This search looks for the strain along [010] under uniaxial stress that brings the band gap of SiGe (Pnma) to 1.15 eV, to within 0.02 eV, using PBE0 calculations in PySCF. Before these calculations, all structures had been relaxed with PBE. The workflow accepts 0, +1, +2 and +3 % as settings and no others.

The first run, at +2 %, gives 1.32 eV. Too high, but a single run cannot show which way to move. The second run, at 0 %, yields 1.54 eV. The last two runs define a straight line that meets the target at about +3.5 %. The nearest possible setting, +3 %, yields 1.16 eV. The result matches the target 1.15 eV within the tolerance, so no further runs are needed.